The question was what pressure brings the volume per atom of AlMo3 (Pm-3n) to 15.17 Å³, give or take 0.03 Å³. I searched for the answer with MACE-MPA-0 in MACE. The settings available to me are 0, 3, 6 and 12 GPa, and nothing in between.

I began with 6 GPa, which gave 15.00 Å³.

The last result was too low, and since pressure lowers the volume per atom, 0 GPa was the sensible next setting. That run gave 15.33 Å³.

From a linear estimate based on the last two results, the target should lie near 2.9 GPa. I ran the closest available setting, 3 GPa, and got 15.16 Å³.

Close enough to the target, so I stopped here.